Searching crystals that contain barium for a target formation energy

Which of these 16 crystals that contain barium reaches a formation energy of −1.3695 eV/atom, to within 0.1000 eV/atom? To find out, we run AM05 calculations in SIESTA, one crystal after another.

For every candidate the mean atomic mass is known in advance, as shown here.

\begin{tabular}{lr}
\hline
candidate & mean atomic mass (u) \\
\hline
BaSrTi2O6 (Amm2) & 41.7 \\
Ba2NbAlO6 (Fm-3m) & 49.1 \\
BaZn2As2 (I4/mmm) & 83.6 \\
BaBi2Cl8 (C2/m) & 76.3 \\
BaCa3S4 (Pm-3m) & 48.2 \\
BaGa3Pt (I4mm) & 108.3 \\
Ba2TaFeO6 (Fm-3m) & 60.7 \\
BaSrNiMoO6 (F-43m) & 47.6 \\
Ba2ZrTiO6 (P4mm) & 51.0 \\
BaSr2Ti3O9 (P-3m1) & 40.0 \\
BaGa2Te4 (Cccm) & 112.5 \\
Ba3Sn2O7 (I4/mmm) & 63.5 \\
BaCaRu2O6 (Imm2) & 47.6 \\
Ba2TaAlO6 (Fm-3m) & 57.9 \\
Ba2TaRuO6 (P4/mmm) & 65.3 \\
Ba3N (P6\_3/mcm) & 106.5 \\
\hline
\end{tabular}

Earlier results for crystals that contain barium show that those with a higher mean atomic mass mostly have a higher formation energy. This guides which candidate to try next. Our first calculation is for BaZn2As2, with a result of −0.6634 eV/atom. Too high, so we pick a candidate with a lower mean atomic mass. Ba2TaRuO6 has 65.3 u and gives −2.5736 eV/atom. Drawing a straight line through the two latest results, we expect the target near a mean atomic mass of 76.8 u. The closest remaining candidate is BaBi2Cl8 (76.3 u), which gives −1.4180 eV/atom. This is the crystal we were looking for, and the search ends here.